**Searching films with (11-20) faces for a target electron affinity**

Candidates: 12 films with (11-20) faces. Wanted: an electron affinity of 3.419 eV, tolerance 0.080 eV. The electron affinity is computed candidate by candidate with PBE in VASP. The following table gives the band gap of each candidate. All values come from earlier calculations.

| candidate | crystal structure | film | band gap (eV) |
|---|---|---|---|
| CdSnTe3(11-20) | R3m | 8.9 Å | 0.749 |
| BeTe(11-20) | wurtzite | 14.0 Å | 2.116 |
| Mg3Se2S(11-20) | P3m1 | 4.2 Å | 3.179 |
| KCaCO3F(11-20) | P-6m2 | 12.9 Å | 3.936 |
| Ge5Sn(11-20) | P3m1 | 4.2 Å, H-capped | 1.588 |
| Ga3AsPN(11-20) | P3m1 | 5.6 Å | 0.812 |
| Na3I2Cl(11-20) | P-3m1 | 8.8 Å | 3.386 |
| Ca2Zn2SeS3(11-20) | P3m1 | 6.3 Å | 2.396 |
| ZnBeO2(11-20) | P3m1 | 4.5 Å | 2.621 |
| MgCd2Te3(11-20) | P3m1 | 4.7 Å | 2.201 |
| BiSb(11-20) | R3m | 11.2 Å | 0.149 |
| GaInS3(11-20) | R3c | 9.7 Å | 1.014 |

Guide for this search: among films with (11-20) faces, those with a larger band gap mostly have a smaller electron affinity. This comes from earlier results.

Candidate 1 is GaInS3(11-20). The calculated electron affinity is 5.455 eV. That is too high. Next comes a crystal with a larger band gap: Mg3Se2S(11-20), at 3.179 eV. It gives 3.264 eV. That is too low. Next comes a crystal with a smaller band gap: Ca2Zn2SeS3(11-20), at 2.396 eV. It gives 2.811 eV. The rule of thumb fails for Ca2Zn2SeS3(11-20). Other factors besides the band gap matter. The search continues. Since the result is too low, Ge5Sn(11-20) comes next. Its band gap of 1.588 eV is smaller. The calculation gives 3.374 eV. This crystal fits. The search is complete after four runs.